Which of the films with (001) faces has the ionisation energy we want

Which of 9 films with (001) faces has an ionisation energy of 7.63 eV, to within 0.10 eV? To find out, the ionisation energy is calculated for one candidate at a time with r2SCAN in VASP 6.6.1. Each structure had first been relaxed with PBE, a separate method from that used for the calculations themselves.

Previous calculations supply the band gap of all the candidates, gathered in the table below.

| candidate | crystal structure | film | band gap (eV) |
|---|---|---|---|
| Ta3N5(001) | Cmcm | 15.5 Å | 1.549 |
| MgTiN2(001) | Pnma | 10.7 Å | 1.499 |
| AgCl(001) | rock salt | 8.4 Å | 1.654 |
| AlPO4(001) | P2_1 | 9.0 Å | 4.314 |
| SiGeO4(001) | P2/c | 7.0 Å | 3.334 |
| HfO2(001) | I4_1/amd | 10.6 Å | 4.049 |
| HfTiO4(001) | P2/c | 10.2 Å | 2.608 |
| Sr3Mn2O5(001) | – | 13 Å, Mn at the surface | 1.060 |
| Si(001) | Cmcm | 6.4 Å, H-capped | 0.974 |

Earlier results for films with (001) faces show that those with a larger band gap mostly have a higher ionisation energy as well, which helps to guide the choice. For AgCl(001), the first crystal calculated, the ionisation energy is 5.78 eV. Too low, so we turn to a larger band gap, choosing SiGeO4(001) (3.334 eV), which gives 7.62 eV. This crystal is the one the search set out to find.